# Selection of a crystal of prescribed density from crystals that contain titanium

Which of 9 crystals that contain titanium has a density of 8.22 g/cm³ (tolerance 0.10 g/cm³)? Candidates are evaluated sequentially with PBE in the unnamed plane-wave code.

Known values of mean atomic mass for all candidates are as follows.

| candidate | structure | mean atomic mass (u) |
|---|---|---|
| KHf2TiO6 | Fm-3m | 54.0 |
| TiTaO4 | Cmmm | 48.8 |
| Ti4Co7Ge6 | Im-3m | 61.2 |
| Ca3TiAs2C | P-6m2 | 47.1 |
| TiNbV2O8 | C2/m | 30.9 |
| TiNbAl4 | P2 | 41.5 |
| BaSrTiRuO6 | F-43m | 47.0 |
| Ti4CrFe2Pt | R3m | 68.8 |
| TiNbC2 | P-6m2 | 41.2 |

Candidates are ordered using a trend found earlier for crystals that contain titanium, in which a higher mean atomic mass mostly goes with a higher density.

Initial candidate: Ca3TiAs2C, with 3.37 g/cm³. The last value lies below the target. Moving to a higher mean atomic mass, Ti4CrFe2Pt (68.8 u) is calculated, and 8.26 g/cm³ is obtained. This crystal meets the criterion. The search ends after two runs.